## Target lattice parameter c of TiSnPb2O6 (P4/mmm): determination of the required pressure

The pressure at which the lattice parameter c of TiSnPb2O6 (P4/mmm) reaches 7.886 Å within 0.006 Å is sought. It is determined by PBEsol calculations with VASP 6.6.1. Calculations can be carried out only at 0, 3, 6 and 9 GPa.

The calculation at 9 GPa yields 7.850 Å. It is known that pressure usually shortens the lattice parameters. With the current value too low, 3 GPa was therefore chosen next, and 7.925 Å was obtained. From a straight line through the last two results, the target is expected at about 6.1 GPa. The run at 6 GPa, the nearest possible, gives 7.886 Å. This result lies within the tolerance of the target value, so no further runs were made.